**Determination of the pressure at which LaLuRu6Si4 (P6/mmm) attains a specified density**

This entry documents a search for the pressure at which LaLuRu6Si4 (P6/mmm) attains a density of 9.206 g/cm³ (tolerance 0.010 g/cm³), using PET-OMAD-S in UPET. Calculations are available only at the following settings: 0, 1.5, 3 and 4.5 GPa.

A first calculation at 0 GPa gives 8.988 g/cm³. As pressure raises the density, and the value obtained so far was too low, the search continued with 3 GPa. The result was 9.131 g/cm³.

A linear estimate from the last two results places the target near 4.6 GPa. The closest setting, 4.5 GPa, gives 9.199 g/cm³. This is within the tolerance, and the search ends here.